# A search over crystals that contain oxygen for a given maximum zone-centre phonon frequency without LO shift

Among 14 crystals that contain oxygen, I looked for one with a maximum zone-centre phonon frequency without LO shift of 481 cm⁻¹ to within 30 cm⁻¹. The calculations were done with PBEsol in VASP 6.6.1, one candidate at a time. From earlier calculations, the mean nearest-neighbour distance of each candidate is already known. Here they are:

| candidate | mean nearest-neighbour distance (Å) |
|---|---|
| Zr2HfTiO8 (C2/m) | 2.0127 |
| AlGaIn2O6 (R-3) | 1.9590 |
| WSi2O6 (C222) | 1.6559 |
| SrCaO2 (P-6m2) | 2.4542 |
| SiGe2SnO8 (Pmmm) | 1.8779 |
| HfHgCO (P3m1) | 2.0259 |
| NaSbSeO (R3m) | 2.5425 |
| NaLiTiMoO6 (R3) | 1.8941 |
| MgTiO3 (P4mm) | 1.8766 |
| NaHfTiBiO6 (F-43m) | 2.1125 |
| GeC3O8 (C2) | 1.4077 |
| Li2SnO3 (Cmc2_1) | 1.9432 |
| AuReO4 (I4_1/a) | 1.8663 |
| Na2TaNbO6 (Pmm2) | 2.0622 |

For crystals that contain oxygen, earlier results suggest that the mean nearest-neighbour distance and the maximum zone-centre phonon frequency without LO shift mostly move in opposite directions: a larger mean nearest-neighbour distance tends to mean a lower maximum zone-centre phonon frequency without LO shift. I chose the candidates with this in mind.

1. I started with NaHfTiBiO6, which gave 887 cm⁻¹.
2. Too high, so the search moved to a larger mean nearest-neighbour distance. The next candidate, NaSbSeO with 2.5425 Å, gave 283 cm⁻¹.
3. A straight line through the last two results puts the target at a mean nearest-neighbour distance of about 2.4015 Å. Of the candidates left, SrCaO2 comes nearest, at 2.4542 Å, and it gave 496 cm⁻¹.

That matches the target of 481 cm⁻¹ within the tolerance, so this is the crystal I was looking for. It took three runs to find it.